Which of 9 crystals of space group Cmmm has a band gap of 1.59 eV, within 0.09 eV? We calculate the band gap for one candidate at a time, with PBEsol in Quantum ESPRESSO 7.5. We already know the mean nearest-neighbour distance of every candidate from earlier calculations. Here they are.

```
candidate   mean nearest-neighbour distance (Å)
Y3InN4                                     2.38
KLiTa2O6                                   2.11
CaGe2                                      2.69
Ti3SiO8                                    1.86
MnFe2Co                                    2.41
Ca3Ti2SnO9                                 2.05
YScInN3                                    2.29
CrMo                                       2.57
TaVS4                                      2.34
```

We draw on earlier results for crystals of space group Cmmm. In these, a larger mean nearest-neighbour distance mostly means a smaller band gap. That steers the choice.

Candidate one is TaVS4. The calculation gives 0.00 eV.

This is too low. So we pick a crystal with a smaller mean nearest-neighbour distance: Ti3SiO8, with 1.86 Å. It gives 1.56 eV.

This crystal meets the target. No further calculation is needed.